# Which shear strain between [0001] and [1-100] gives SiC (P3m1) the wanted minimum direct gap

The goal is the shear strain between [0001] and [1-100] that brings the minimum direct gap of SiC (P3m1) to 3.768 eV, with a tolerance of 0.005 eV. The runs use G0W0@PBEsol in VASP. All calculations use structures relaxed beforehand with PBEsol. The available runs cover 0, +1.12, +2.25 and +3.38 % and no other settings.

The search begins at 0 %, with a result of 3.806 eV. The first run uses a setting at the end of the available range and gives a value that is too high. Only settings on one side remain, so the next run uses +1.12 %, which gives 3.771 eV. The target of 3.768 eV is met within the tolerance, so no further run is needed.